A crystal with a chosen volume per atom among crystals that contain platinum

Among 12 crystals that contain platinum, one with a volume per atom of 11.71 Å³ is sought. The tolerance is 0.20 Å³. Candidates are calculated one after the other with PBEsol in GPAW. Known values of the mean atomic mass for the candidates are these.

| candidate | structure | mean atomic mass (u) |
|---|---|---|
| TiPtSiGe | P2_1 | 85.92 |
| CoNiPdPt | Pmmm | 104.78 |
| Ti2CoPtSi2 | P2_1/m | 67.65 |
| Pd2PtTe6 | R-3 | 130.39 |
| CdPt3 | Cu3Au type | 174.41 |
| Co2NiPt | Cmmm | 92.91 |
| ZnAgPt2 | P4/mmm | 140.85 |
| Al7Co5Pt2 | P2/m | 62.41 |
| Li2InPt | F-43m | 80.95 |
| VNiPt | Imm2 | 101.57 |
| Fe2PdPt | Cmmm | 103.30 |
| ZrTaZnPt | P4mm | 133.16 |

Earlier results for crystals that contain platinum show a trend. Those with a higher mean atomic mass mostly have a larger volume per atom. This guides the choice. The rule applies only to crystals that contain platinum.

The search starts with VNiPt. The result is 12.70 Å³. That is too high. The next candidate has a lower mean atomic mass. It is Co2NiPt, with a mean atomic mass of 92.91 u. It gives 11.85 Å³. This is the crystal sought. The search is complete.